# A target band gap among crystals that contain oxygen

The task is to pick from 9 crystals that contain oxygen the one whose band gap is 3.149 eV, to within 0.200 eV. Each candidate in turn is calculated with LDA, using ABINIT 10.8.3. PBEsol was used for the relaxation that preceded these calculations. The mean atomic mass of every candidate is known in advance. It is listed below.

| candidate | structure | mean atomic mass (u) |
|---|---|---|
| Ba3In2O6 | I4/mmm | 67.1 |
| HfTi2Pb3O9 | Pm | 69.3 |
| Si2GeO6 | C222 | 25.0 |
| LiNbO2 | P6_3/mmc | 33.0 |
| MgSnO2 | P-4m2 | 43.8 |
| NbPb2BiO6 | Pmm2 | 81.2 |
| KBe2BO3F2 | R-3c | 17.1 |
| ZrO2 | P4_2/nmc | 41.1 |
| GaInO2 | R-3m | 54.1 |

Earlier results for crystals that contain oxygen link the two properties: a higher mean atomic mass usually means a smaller band gap. We use this to choose.

Starting with LiNbO2, we obtain 1.643 eV.

This lies below the target. We move to a lower mean atomic mass and pick KBe2BO3F2 (17.1 u). It gives 5.947 eV.

The last two results, joined by a straight line, point to a mean atomic mass of about 27.4 u. Nearest among the remaining crystals is Si2GeO6, with 25.0 u. Its result is 4.480 eV.

This search found nothing. The target was 3.149 eV. Read with the search rule, the results so far put the mean atomic mass of the wanted crystal between 25.0 u and 33.0 u. No remaining candidate has a mean atomic mass in that range. The nearest result was 4.480 eV, for Si2GeO6.